### Finding the biaxial strain in the (110) plane that gives K2HF (P4/mmm) a chosen effective hole mass

At what biaxial strain in the (110) plane does K2HF (P4/mmm) reach an effective hole mass of 1.23 mₑ, to within 0.01 mₑ? Calculations with PBEsol in VASP answer this. Any answer must be taken from the settings that can actually be run, which are 0, +1, +2 and +3 %.

A first calculation at +1 % yields 1.20 mₑ.

This is below the target. With only one point, the direction is not yet clear, so we try +2 % next, which gives 1.23 mₑ.

That is within the tolerance, and the search is complete.